# The biaxial strain in the (001) plane at which Sr2TiRuO6 (P4/mbm) attains a prescribed maximum atomic spin moment

For Sr2TiRuO6 (P4/mbm), the biaxial strain in the (001) plane is sought at which the maximum atomic spin moment equals 0.62 μB within a tolerance of 0.02 μB. The calculations use PBE in Quantum ESPRESSO. At settings other than -2, 0, +1 and +2 %, no runs could be done.

The first run, at +1 %, gives 1.04 μB. The result exceeds the target, and one run alone does not show which way the setting should change. A second run at -2 % gives 0.62 μB. Since this value satisfies the tolerance, the search terminates after two runs.